# Screening crystals that contain boron by effective hole mass

Using rev-vdW-DF2 in VASP 6.6.1, we work through 14 crystals that contain boron, one at a time, in search of an effective hole mass of 0.11 mₑ within 0.02 mₑ. The table below collects the minimum direct gap of every candidate from earlier calculations.

\begin{tabular}{lrr}
\hline
candidate & structure & minimum direct gap (eV) \\
\hline
GaBAsN & Amm2 & 1.466 \\
B2Se3 & R-3c & 0.948 \\
AlGa2BN4 & P-6m2 & 1.513 \\
Al3B3PN5 & P3m1 & 0.357 \\
ScGa2BN4 & P3m1 & 2.251 \\
B3PN2 & R32 & 2.048 \\
AlB3As2N2 & Pmm2 & 0.989 \\
B2PN & C2/m & 1.092 \\
BSbN2 & P-3m1 & 2.202 \\
GaBS2 & P-6m2 & 2.430 \\
ScB2N3 & Amm2 & 0.643 \\
GaB4As2N3 & Cm & 1.366 \\
Ga2B2PN3 & Pmm2 & 1.541 \\
NbBO4 & Cmmm & 1.148 \\
\hline
\end{tabular}

Among crystals that contain boron, a larger minimum direct gap mostly goes with a larger effective hole mass, according to earlier results. The search uses this to pick the next candidate.

Our first calculation, for ScGa2BN4, gives an effective hole mass of 0.71 mₑ. The result is too high. A smaller minimum direct gap points to B2Se3, with 0.948 eV, and the calculation gives 0.46 mₑ. We continue with Al3B3PN5, whose minimum direct gap is smaller at 0.357 eV, because the last result is too high. This yields 0.12 mₑ. The value lies within the tolerance, so this is the crystal in question and no further candidates need checking.